### Screening crystals that contain tin for a set value of mean nearest-neighbour distance

This report tracks a search among 13 crystals that contain tin for a mean nearest-neighbour distance of 2.4918 Å within 0.0400 Å, using PBEsol in VASP, one candidate per run. The candidates and their known mean atomic masses are listed below.

| candidate | mean atomic mass (u) |
|---|---|
| ZrHf2Si4SnO16 (P-4m2) | 39 |
| GeSn3Te3Se (R3m) | 111 |
| NbSn2BiO6 (P4/mmm) | 64 |
| MgSnSe3 (R-3) | 76 |
| SiGeSn2S8 (Imm2) | 50 |
| ZnSn4Te4Se (R3m) | 113 |
| ZnCu2SnO4 (P-3m1) | 47 |
| Pd2Pt2GeSn (Pmmm) | 132 |
| VRh2Sn (Heusler) | 94 |
| CsKSn2Cl6 (P4/mmm) | 62 |
| Ge4Sn (C2/m) | 82 |
| SnPb3F8 (Pm-3m) | 74 |
| CaHf2SnO6 (Amm2) | 61 |

For crystals that contain tin, earlier results link a higher mean atomic mass mostly to a larger mean nearest-neighbour distance. The next candidate is chosen accordingly.

The first candidate is GeSn3Te3Se, with a mean nearest-neighbour distance of 2.8496 Å. Above target. The next candidate, Ge4Sn, has a lower mean atomic mass of 82 u and gives 2.4876 Å. With the target, 2.4918 Å, met, this is the crystal sought. The search ends after two runs.